**Thickness of a film with (110) faces as a control on the ionisation energy of HgSe (zinc blende)**

At which thickness of a film with (110) faces does the ionisation energy of HgSe (zinc blende) come to 5.847 eV, within 0.006 eV? We answer this with HSE06 calculations in VASP. A relaxation with r2SCAN precedes these calculations and fixes the structures. Runs are available at 4.3, 8.7, 13 and 17.4 Å and at no other setting.

We start at 8.7 Å and obtain 5.811 eV. This is too low, and one run does not show which way to go, so we try 17.4 Å next. It gives 5.732 eV. The wrong direction, then. A run on the other side, at 4.3 Å, returns 5.847 eV. The value is close enough to the target, so the search concludes after three runs.